Of 11 crystals of four elements, one is sought whose mean nearest-neighbour distance comes to 2.6566 Å, within 0.0300 Å. Each candidate is calculated in turn with PBE in GPAW.

The table lists the known mean atomic mass of every candidate.

```
candidate,structure,mean atomic mass (u)
Sr2HfSi2O8,P4bm,41
ZrTiSn2O6,Pmm2,47
TiTaSiGe,Cm,82
Cd2HgSeS2,P3m1,95
BaLuAl4Ge4,P2/m,71
Ti2V2CN3,Pmm2,31
Sr2ScBiO6,P4/mmm,53
BaSrCl2F2,R-3m,56
ZrHf2TiSe8,C222,94
ZrPd2PtGe2,P2/m,107
Ba2TaFeO6,P4/mmm,61
```

Among crystals of four elements, a higher mean atomic mass has mostly gone with a larger mean nearest-neighbour distance in earlier results, and the search uses this as a guide.

The search starts with Sr2HfSi2O8, which gives 1.8290 Å. The value is too low. With a higher mean atomic mass of 107 u, ZrPd2PtGe2 is next and gives 2.6437 Å. This is the crystal that was looked for, and the search stops here.